Goal: find the pressure at which TlPbI3 (cubic perovskite) has an effective hole mass of 0.061 mₑ (±0.004 mₑ). All runs used rVV10 in VASP. Runs are only available at 0, 2, 4 and 6 GPa.

Starting at 0 GPa: 0.125 mₑ. The value from the first run, at the edge of the available settings, is too high. That leaves one direction only, and 2 GPa gives 0.086 mₑ. The last two runs, joined by a straight line, put the target near 3.3 GPa. The closest available, 4 GPa, gives 0.059 mₑ. That meets the target of 0.061 mₑ within the tolerance, so no further runs are needed.